Calculations with FLEUR at the PBEsol level are used to find the strain along [110] under uniaxial stress at which ScAl3N4 (Pm-3m) has a band gap of 1.942 eV ± 0.010 eV. The data set contains runs at 0, +1, +2 and +3 % and at no other settings.

Starting value: 1.959 eV at 0 %. +1 % is run second. The first run used an extreme setting and gave too high a value, which leaves only settings on one side. The value for +1 % is 1.910 eV. No setting reaches the target. 0 % and +1 % are neighbouring settings whose results bracket 1.942 eV, but neither lies within the tolerance. The closest is 0 %, with 1.959 eV. Linear interpolation between the two results reaches 1.942 eV at about +0.3 %.